**Volume per atom of Co3Ni4Cu3 (P3m1) as a function of biaxial strain in the (0001) plane**

The aim is to find the biaxial strain in the (0001) plane at which the volume per atom of Co3Ni4Cu3 (P3m1) reaches 10.356 Å³, within 0.020 Å³. This is determined from PBEsol calculations in the unnamed code. The available settings are limited to -3, -2, -1 and 0 %.

A first run at -3 % yields 10.221 Å³. The value so far is too low. Since stretching a crystal usually gives it more volume, the next setting is -1 %, which gives 10.513 Å³. Fitting a straight line to the last two results puts the target near -2.1 %. The run is made at -2 %, the nearest available setting, giving 10.367 Å³. This run is within the tolerance. No further settings are tried.